Search among crystals of space group I4mm for a given formation energy

Target: a formation energy of -1.2928 eV/atom, within 0.1000 eV/atom, among 13 crystals of space group I4mm. Each candidate is calculated separately with LDA in VASP. Earlier calculations give the following values of the mean nearest-neighbour distance for the candidates.

| candidate | mean nearest-neighbour distance (Å) |
|---|---|
| Ge4SnTe2S3 | 2.60 |
| Fe2Co2Pd | 2.41 |
| ZrWO5 | 1.86 |
| HfTi3Ge2 | 2.64 |
| AlBiTeO2 | 2.24 |
| RbSrLi2Se4 | 2.74 |
| LaRhSi3 | 2.51 |
| TiWO5 | 1.84 |
| InBiSO2 | 2.36 |
| HfWO5 | 1.86 |
| ZrTiPb2O6 | 2.04 |
| BaMgVO4 | 2.01 |
| Na4Ag4TeSe2S | 2.77 |

Earlier results for crystals of space group I4mm show that those with a larger mean nearest-neighbour distance mostly have a higher formation energy. This guides the choice of candidates.

Run 1: Ge4SnTe2S3, formation energy -0.2203 eV/atom. This is too high, so a crystal with a smaller mean nearest-neighbour distance is next: AlBiTeO2, with a mean nearest-neighbour distance of 2.24 Å. It gives -1.5434 eV/atom. A straight line through the last two results puts the target at a mean nearest-neighbour distance of about 2.31 Å. Of the remaining candidates, InBiSO2 comes nearest (2.36 Å). It gives -1.2116 eV/atom. This meets the target within the tolerance, and the search among the crystals ends here.